The mean nearest-neighbour distance of crystals of space group Fm-3m and the selection of a candidate

In this section, 13 crystals of space group Fm-3m were searched for one with a mean nearest-neighbour distance of 3.11 Å to within 0.04 Å. The runs were made one after another with r2SCAN in VASP 6.6.1.

The values of the mean atomic mass, known in advance for each candidate, are collected below.

| candidate | mean atomic mass (u) |
|---|---|
| Ag3Sn | 111 |
| Ba2TiSiO6 | 45 |
| Cu7W | 79 |
| Tl2SnI6 | 143 |
| SrHf2PbO6 | 75 |
| Ca6AuSiN2 | 49 |
| Cs2GeCl6 | 61 |
| TaAlSn2O6 | 54 |
| CoWPb2O6 | 75 |
| Ca2MgWO6 | 38 |
| InSn3 | 118 |
| Sr2CoWO6 | 51 |
| K2InAgBr6 | 78 |

The selection was guided by earlier results for crystals of space group Fm-3m, in which the mean nearest-neighbour distance was mostly larger where the mean atomic mass was higher.

Starting with SrHf2PbO6, the calculation gave 2.22 Å. Since the result was too low, the search moved to Tl2SnI6, a crystal with a higher mean atomic mass of 143 u. Its value was 3.12 Å. It was thus the crystal that had been looked for, with a result matching the target of 3.11 Å.